The task is to find, among 13 crystals of space group Cm, one with a mean nearest-neighbour distance within 0.03 Å of 2.30 Å. Each candidate requires a separate PET-OMAD-S calculation in UPET.

The mean atomic mass of each candidate, known beforehand, is given in the table.

| candidate | mean atomic mass (u) |
|---|---|
| Zr2HfMoC4 | 63.12 |
| AlGaAsP | 50.65 |
| Si5Ge | 35.51 |
| In4SbAsP2 | 89.74 |
| VW2Si3 | 83.81 |
| Sc2Ge2Te3S2 | 75.79 |
| Al3GaB2N6 | 21.36 |
| Zn3Cd3Te5S | 100.29 |
| Ge11Sn | 76.47 |
| Mg2CdGe3O6 | 39.58 |
| Ga2InBi2As | 124.52 |
| Si7Sn5 | 65.85 |
| AlIn2BAs4 | 70.89 |

Among crystals of space group Cm, a higher mean atomic mass has in earlier results mostly gone with a larger mean nearest-neighbour distance. The choice of candidates follows this rule.

Calculation begins with Al3GaB2N6, which gives 1.69 Å.

The value is below the target, which calls for a higher mean atomic mass. VW2Si3, at 83.81 u, gives 2.47 Å.

A straight line through the last two results puts the target at a mean atomic mass of about 70.20 u. Of the crystals left, AlIn2BAs4 comes nearest, with 70.89 u, and gives 2.32 Å.

The tolerance is met, and this crystal is the one looked for. The search took three runs.